Among 10 crystals that contain tellurium, one with an effective hole mass of 0.136 mₑ (tolerance 0.010 mₑ) is wanted. Candidates are calculated singly with RPBE in GPAW 26.7.0. Before these calculations, all structures had been relaxed with PBEsol. For each candidate, the minimum direct gap is already known from previous calculations:

```
candidate     structure  minimum direct gap (eV)
Ge2Pb4TeSe4S       Amm2                      0.6
HfTeO4             Cmmm                      1.8
Zn3Te2Se           P3m1                      0.9
Mg2Pb4TeSe4S       Amm2                      0.8
GaInTeS          Pmn2_1                      1.1
ZnBeTeSe           P3m1                      1.3
Zn4TeS3            P3m1                      0.5
ZnCd2Te3         Cmc2_1                      1.0
CdPbTe2             R3m                      1.5
Cd4HgTe5            I-4                      0.6
```

For crystals that contain tellurium, earlier results link a larger minimum direct gap to a larger effective hole mass in most cases. This trend guides which candidate is tried next. Starting with Mg2Pb4TeSe4S, we obtain an effective hole mass of 0.190 mₑ. Above the target, so the search turns to a smaller minimum direct gap. Cd4HgTe5, at 0.6 eV, yields 0.134 mₑ. The search therefore ends here, with this crystal as the one sought.